For Mn2FeSnC (P4/mmm), we seek the pressure that brings the volume per atom to 11.624 Å³, allowing a deviation of 0.020 Å³. The values come from GPAW 26.7.0 calculations with PBE. Calculations are available at 0, 2, 4 and 8 GPa and at no other settings.

The first run, at 0 GPa, gives 11.766 Å³. The value so far is too high. Since pressure lowers the volume per atom, the next setting is 2 GPa, which gives 11.634 Å³. The target of 11.624 Å³ is thereby met within the tolerance, after two runs in all.